Finding a crystal with a target band gap among crystals that contain selenium

The question here is which of 14 crystals that contain selenium has a band gap of 1.72 eV, within 0.08 eV. The band gap was calculated with LDA in FLEUR MaX-R8.1, for one candidate at a time. Before these calculations, the structures were relaxed with a different method, r2SCAN. The following table gives the known mean atomic mass of each candidate.

| candidate | structure | mean atomic mass (u) |
|---|---|---|
| GeSb2Te2Se2 | R-3m | 104.18 |
| CdPb3Se4 | Pm-3m | 131.24 |
| SnSe | rock salt | 98.84 |
| InPSe2S2 | C2 | 61.31 |
| GeSnTeSe | P4/mmm | 99.48 |
| ZnCdTeSe | Pmm2 | 96.09 |
| CaMgSe2 | C2/m | 55.58 |
| Cd3TeSeS | Imm2 | 95.98 |
| InTlSe2 | I4/mcm | 119.29 |
| Cd2SeS | Pmn2_1 | 83.96 |
| Cd3PbSe4 | Pm-3m | 107.54 |
| MgSe | zinc blende | 51.64 |
| Zn2BeSeS2 | P3m1 | 47.14 |
| HgPbSeS | P4/mmm | 129.71 |

Among crystals that contain selenium, a higher mean atomic mass mostly goes with a smaller band gap, according to earlier results. This guides which candidate to try next.

For the first candidate, InTlSe2, the calculation yields a band gap of 0.53 eV.

Too low a value calls for a lower mean atomic mass. The next candidate is Cd2SeS, at 83.96 u, and it gives 0.45 eV.

Here the rule of thumb does not hold: Cd2SeS moves the result away from the target. Other factors besides the mean atomic mass evidently matter, and the search continues. Since the result is too low, we moved to a lower mean atomic mass and calculated Zn2BeSeS2 (47.14 u), obtaining 1.78 eV.

The target of 1.72 eV is met by Zn2BeSeS2, with 1.78 eV. The search needed three runs.